I wanted the pressure at which Ba2MgB6O12 (R-3) has a band gap of 5.470 eV, to within 0.020 eV. To find it, I ran PBE in Quantum ESPRESSO. The only settings available for runs are 0, 1.5, 3 and 4.5 GPa.

The first run, at 0 GPa, gives 5.236 eV. The next run uses 3 GPa and gives 5.481 eV. I chose it because the first run, made at the extreme setting, gave a result that was too low, so only settings on one side were left. That is close enough to 5.470 eV, so I ended the search here. If I interpolate between runs, the setting for exactly 5.470 eV is about 2.87 GPa.